The question for this entry: at which biaxial strain in the (0001) plane does the band gap of GaIn3Se2S2 (P3m1) reach 0.74 eV, within 0.03 eV? We answer it with PBE+D3 calculations in CP2K. Keep in mind that the geometries were taken from a PBE+D3(BJ) relaxation done beforehand. Calculations can be done at -1.5, 0, +1.5 and +3 %, and at no other setting.

We start at 0 % and get 0.51 eV. We are below the target and do not yet know which way to move. So the next run is at +3 %, which gives 0.24 eV.

A linear estimate from the last two runs points to about -2.6 %. We run at the closest available setting, -1.5 %, and get 0.75 eV. That is close enough to 0.74 eV to count, so the search ends after three runs.